Calculations with GFN1-xTB in tblite were run for MoSeS (R3m) to find the strain along [11-20] under uniaxial stress giving a volume per atom of 18.46 Å³, within 0.02 Å³. Calculations were possible only at -2, -1, +1 and +2 %, so the search was restricted to these settings.

At +2 %, the first calculation gave 18.87 Å³. The result was too high, and it is known that stretching a crystal usually gives it more volume. The search therefore moved to +1 %, which gave 18.75 Å³. Drawing a straight line through the last two results gave about −1.4 % for the target. The run at −1 %, the nearest possible setting, gave 18.51 Å³. The last step went the right way but not far enough, so the next run was made further on, at −2 %. It gave 18.39 Å³. The results for −2 % and −1 % lay on opposite sides of 18.46 Å³, and these two settings are next to each other in the list, so no further setting was left to try. Neither result was within the tolerance. The closest was −1 %, giving 18.51 Å³, and a straight-line estimate between them came to about −1.4 %.